### Determination of the biaxial strain in the (001) plane that sets the minimum direct gap of Cs2TlBiBr6 (Fm-3m)

The aim is to find the biaxial strain in the (001) plane at which Cs2TlBiBr6 (Fm-3m) has a minimum direct gap of 2.207 eV, within 0.020 eV. The minimum direct gap is calculated with HSE06@PBE in GPAW 26.7.0. The structures used here come from a prior relaxation with PBE. The available settings are restricted to -2.25, -1.5, -0.75 and 0 %.

A first calculation at 0 % gives 2.246 eV.

The first run used the outermost setting and gave a value that is too high. Only settings on one side remain, so the next run uses -1.5 %. It gives 2.037 eV.

Between -1.5 % and 0 % the value crosses the target. At -0.75 % the result is 2.146 eV.

No available setting meets the target. The neighbouring settings -0.75 % and 0 % give results on either side of 2.207 eV, both outside the tolerance. Closest is 0 %, with 2.246 eV. Linear interpolation between the two places the target at about -0.29 %.

The following table records each run in the sequence in which it was performed.

| strain (%) | minimum direct gap (eV) |
|---|---|
| 0 | 2.246 |
| -1.5 | 2.037 |
| -0.75 | 2.146 |